Matching a target substitution energy within gallium-doped crystals that contain silicon

The question is which of 11 gallium-doped crystals that contain silicon has a substitution energy of 0.7 eV, within 0.1 eV. The substitution energy is calculated with PET-OMat-S in UPET, one candidate at a time. Input data: the change in volume per atom of each candidate, from earlier calculations.

| candidate | crystal structure | defect | change in volume (%) |
|---|---|---|---|
| WSi2 | I4/mmm | Ga-doped, cell of 27 atoms | 0.68 |
| MnCo2Si | Heusler | Ga-doped, cell of 32 atoms | 0.66 |
| Si5Ge5C2 | Pm | Ga-doped, cell of 48 atoms | -0.07 |
| LaPt2Si2 | Cmme | Ga-doped, cell of 30 atoms | 0.98 |
| Si2GeSnC2 | P3m1 | Ga-doped, cell of 24 atoms | -0.46 |
| SiGe2Sn3C6 | Cm | Ga-doped, cell of 36 atoms | 0.38 |
| LaCu2Si2 | I4/mmm | Ga-doped, cell of 25 atoms | 0.83 |
| CdSiAs2 | I-42d | Ga-doped, cell of 40 atoms | -0.55 |
| Zr2Hf2Si4Se3S | I4mm | Ga-doped, cell of 48 atoms | 0.19 |
| Si3GeSnC3 | P3m1 | Ga-doped, cell of 32 atoms | -0.35 |
| V2Si3C5 | P3m1 | Ga-doped, cell of 40 atoms | 1.01 |

The choice of candidates relies on earlier results for gallium-doped crystals that contain silicon. There, the substitution energy mostly rises with the change in volume per atom. Those with a larger change in volume per atom mostly have a higher substitution energy.

The first calculation is for Ga-doped CdSiAs2. The result is 0.2 eV. Since the value is too low, Ga-doped Zr2Hf2Si4Se3S follows. Its change in volume per atom of 0.19 % is larger. The calculation gives 0.5 eV. A straight line through the last two results puts the target at a change in volume per atom of about 0.68 %. Among those left, Ga-doped WSi2 comes nearest, at 0.68 %. It gives 0.7 eV. Ga-doped WSi2 gives 0.7 eV. This is close enough to 0.7 eV. In total, three runs were made.